Crystals that contain indium: selecting by longitudinal speed of sound

We search 9 crystals that contain indium for a longitudinal speed of sound of 5.19 km/s, within 0.10 km/s. The calculations use PBE+D3 in SIESTA. One candidate is done at a time.

The table lists the mean nearest-neighbour distance of each candidate. The values come from earlier calculations.

```
candidate     structure  mean nearest-neighbour distance (Å)
InP         zinc blende                                 2.57
AlIn2Sb3          I-4m2                                 2.78
AlInAs2           P-4m2                                 2.54
AlGa2InO6            R3                                 1.95
AlIn2N3           I-4m2                                 2.06
In2Ag3BiO6         C2/m                                 2.15
InAs        zinc blende                                 2.67
InSb        zinc blende                                 2.86
LiInTe2           I-42d                                 2.75
```

Earlier data on crystals that contain indium help here. Those with a larger mean nearest-neighbour distance tend to have a lower longitudinal speed of sound. So the mean nearest-neighbour distance points to the next candidate.

For LiInTe2, the first candidate, the calculation gives 3.24 km/s. Too low. Next comes a crystal with a smaller mean nearest-neighbour distance, In2Ag3BiO6 (2.15 Å). Result: 4.30 km/s. The result is below the target. So the next pick is AlGa2InO6, with a smaller mean nearest-neighbour distance of 1.95 Å. It gives 7.16 km/s. Linear estimate from the last two results: a mean nearest-neighbour distance of about 2.09 Å. The nearest remaining candidate is AlIn2N3 (2.06 Å). Result: 6.18 km/s. The search ends without a match. The results so far and the search rule place the wanted mean nearest-neighbour distance between 2.06 Å and 2.15 Å. No untried candidate has a mean nearest-neighbour distance in that range. The closest result was that of In2Ag3BiO6, at 4.30 km/s.